This search goes through 9 crystals that contain tellurium to find one with a band gap of 1.0 eV within 0.1 eV. Candidates are calculated one by one using AK13 in VASP. Structure relaxation was done beforehand, using r2SCAN. Each candidate comes with a known mean atomic mass, listed below.

| candidate | mean atomic mass (u) |
|---|---|
| Pb4TeSO10 (Cm) | 71.78 |
| NbCu3Te4 (I-42m) | 99.24 |
| ZnTe (P6_3mc) | 96.49 |
| CdTe (zinc blende) | 120.00 |
| Pb2TeO5 (C2/m) | 77.75 |
| InTe (Immm) | 121.21 |
| CdCu2SiTe3Se (Cm) | 91.17 |
| Al2TeSe4 (I4/m) | 71.06 |
| ZnAlSbTe (R3m) | 85.43 |

We can use a trend from earlier results here. For crystals that contain tellurium, those with a higher mean atomic mass mostly have a smaller band gap. For ZnAlSbTe, the first crystal we try, the result is 2.1 eV. We are above the target. The next crystal, NbCu3Te4, has a higher mean atomic mass (99.24 u) and gives 0.0 eV. A straight line through the last two results puts the target at a mean atomic mass of about 92.66 u. Among the remaining candidates, CdCu2SiTe3Se comes nearest (91.17 u), and it gives 1.0 eV. That matches the target within the tolerance, and the search ends with this crystal.